This memo reports a search among 13 crystals of two elements for one with a minimum direct gap of 0.94 eV, to within 0.20 eV. Candidates are calculated one after another with rSCAN using Quantum ESPRESSO. Prior to the calculations, each structure was relaxed with PBE. Known values of mean atomic mass for all candidates are given in the following table.

```
candidate    structure  mean atomic mass (u)
SiC        zinc blende                 20.05
Si3P4           P6_3/m                 29.74
CdS          NiAs type                 72.23
RuSi             P2_13                 64.58
TiO2          P4_2/nmc                 26.62
TiC        zinc blende                 29.94
CuCl          wurtzite                 49.50
SiO2            rutile                 20.03
WO3          ReO3 type                 57.96
NaF          rock salt                 20.99
ZrO2          P4_2/nmc                 41.07
MoSi2           P6_222                 50.71
SiO2            P6_322                 20.03
```

Earlier results for crystals of two elements show that those with a higher mean atomic mass mostly have a smaller minimum direct gap. This guides the choice of candidates.

A first calculation for SiC returns 5.06 eV. That is too high, so a crystal with a higher mean atomic mass is next: MoSi2, with a mean atomic mass of 50.71 u. It gives 0.64 eV. A straight line through the last two results puts the target at a mean atomic mass of about 48.63 u. Of the remaining candidates, CuCl comes nearest (49.50 u), and it gives 1.03 eV. Target of 0.94 eV met. This crystal is the one the search was after.